Searching among crystals that contain aluminium for a wanted Young's modulus

Which of 10 crystals that contain aluminium has a Young's modulus of 298.3 GPa, within 6.0 GPa? We calculate the Young's modulus one candidate at a time with PET-OMAD-S+D3(BJ) in UPET 0.3.1. The table below lists the formation energy for each candidate, taken from earlier calculations.

| candidate | formation energy (eV/atom) |
|---|---|
| Al3InSb2As2 (Fmm2) | -0.136 |
| AlN (wurtzite) | -1.555 |
| AlGa3BiAs3 (Amm2) | -0.146 |
| AlBAsN (P-6m2) | -0.144 |
| Al3SbP2 (P3m1) | -0.292 |
| Al3In2P5 (Imm2) | -0.359 |
| AlGaInN3 (P3m1) | -0.681 |
| Al3Ga2InAs3P3 (Cm) | -0.334 |
| Al2B2AsP3 (Amm2) | -0.168 |
| AlB3P4 (P-43m) | -0.221 |

Earlier results for crystals that contain aluminium point to a trend. A higher formation energy mostly comes with a lower Young's modulus, so we pick candidates accordingly.

The calculation for AlB3P4, our first candidate, gives a Young's modulus of 220.3 GPa. Because the result is too low, AlGaInN3 is calculated next. Its formation energy of -0.681 eV/atom is lower, and it yields 207.7 GPa. With AlGaInN3, the value moved the wrong way despite the guide, which shows that the formation energy does not decide everything. We carry on. Because the result is too low, AlN is calculated next. Its formation energy of -1.555 eV/atom is lower, and it yields 298.1 GPa. This crystal meets the target, and the search ends after three runs.